# Search over biaxial strain in the (0001) plane for a target band gap in GeC5 (P3m1)

At which biaxial strain in the (0001) plane does the band gap of GeC5 (P3m1) come to 1.6 eV, within 0.1 eV? LDA calculations in CP2K were used to find out. The available runs covered -1.2, 0, +1.2 and +2.4 %, and nothing in between or beyond.

The starting point was 0 %. The result was 1.1 eV. Too low. A further run at +1.2 % was made to establish the direction and returned 1.4 eV. A linear estimate from the last two results put the target at about +2.0 %. The run was made at +2.4 %, the closest setting, and gave 1.6 eV. The tolerance was met, and the search ended here.